Screening of crystals that contain phosphorus for a target minimum direct gap

Among 12 crystals that contain phosphorus, one with a minimum direct gap of 0.78 eV (tolerance 0.05 eV) is sought. Each candidate is calculated in turn at the PBEsol level in VASP 6.6.1.

Values of formation energy for each candidate, from earlier calculations, are listed below.

```
candidate            formation energy (eV/atom)
Al8As5P3 (R3m)                           -0.479
Ga2InP3 (R3)                             -0.307
Al2In3As3P2 (Cm)                         -0.303
AlB4P4N (R3m)                            -0.586
AlGaIn2As2P2 (Pmm2)                      -0.293
In6AsP5 (Pm)                             -0.197
Al5InAs2P4 (Cm)                          -0.452
Al3GaInP5 (Imm2)                         -0.453
CdP2O6 (P-31m)                           -1.974
Al3Ga2AsP4 (Imm2)                        -0.472
AlGa7As5P3 (Cm)                          -0.356
Al4AsP3 (I-42m)                          -0.537
```

In earlier results for crystals that contain phosphorus, formation energy and minimum direct gap mostly change in opposite directions. Candidates are chosen accordingly.

Ga2InP3 is calculated first and gives 0.91 eV.

The result exceeds the target. The next candidate has a higher formation energy: AlGaIn2As2P2 (-0.293 eV/atom), which gives 0.65 eV.

Since the value is below the target, Al2In3As3P2 is chosen next for its lower formation energy of -0.303 eV/atom. It yields 0.81 eV.

The crystal therefore matches the target, and no further candidates are needed.